Finding the biaxial strain in the (001) plane at which MnSO4 (Cmcm) reaches a target band gap

The goal is to find the biaxial strain in the (001) plane that brings the band gap of MnSO4 (Cmcm) to 2.730 eV, with a tolerance of 0.005 eV. Each run is an r2SCAN calculation in the unnamed code. The settings you can choose from are -3.6, -2.4, -1.2 and 0 %, and nothing in between can be run.

The calculation at -2.4 % comes out at 2.746 eV. We are above the target. To find out which direction helps, we run at 0 % as well, which gives 2.688 eV. Fitting a straight line through the last two runs gives about -1.7 % for the target. The next run is therefore at -1.2 %, the nearest available setting, and gives 2.719 eV. None of the available settings works. The results for the neighbouring settings -2.4 % and -1.2 % lie on either side of 2.730 eV, each outside the tolerance. The best we can offer is -1.2 %, at 2.719 eV. A straight line between the two results gives about -1.7 % for the target.